We want a crystal with a density of 1.99 g/cm³, give or take 0.10 g/cm³, from a set of 13 crystals that contain sodium. Each candidate gets its own SevenNet-l3i5 calculation in SevenNet 0.13.0. The mean atomic mass of each candidate is known in advance and listed here.

| candidate | mean atomic mass (u) |
|---|---|
| NaLiSc4Au2O8 (P-1) | 45.7 |
| Na4Mg2SeS3 (P1) | 31.6 |
| Na2AgSbBr6 (Fm-3m) | 75.5 |
| BaNa4SrCd2Sb4 (Pm) | 85.7 |
| KNaNb2O6 (R3) | 34.4 |
| NaCuO (I4/mmm) | 34.2 |
| NaAlS2 (P3m1) | 28.5 |
| Na3Sb (P6_3/mmc) | 47.7 |
| NaNb2BiO6 (Fm-3m) | 51.4 |
| Na2HIO (Pnma) | 38.0 |
| KNa2TlF6 (Fm-3m) | 40.3 |
| Na2SeO4 (Fddd) | 27.0 |
| NaLiO2 (Cmcm) | 15.5 |

We can use a trend seen before in crystals that contain sodium: a higher mean atomic mass mostly comes with a higher density. It points to the next candidate.

1. Candidate one is Na2HIO, which gives 2.50 g/cm³.
2. Since the result is too high, we turn to NaAlS2, which has a lower mean atomic mass (28.5 u). It gives 1.95 g/cm³.

This is the crystal we were looking for, so the search stops here.